The task is to find the biaxial strain in the (100) plane at which GaAlN2 (Cm) has a minimum direct gap of 3.21 eV. A deviation of 0.02 eV is allowed. Each run is a calculation with LDA, done in SIESTA. The structures used here come from an earlier relaxation with r2SCAN. A calculation is possible at -0.75, 0, +0.75 and +1.5 %, but at no other setting.

First, a run at 0 %. This gives 3.10 eV.

We are too low, but one run cannot show the way. The next run is at −0.75 %. It gives 3.22 eV.

This meets the target of 3.21 eV within the tolerance. The search took two runs.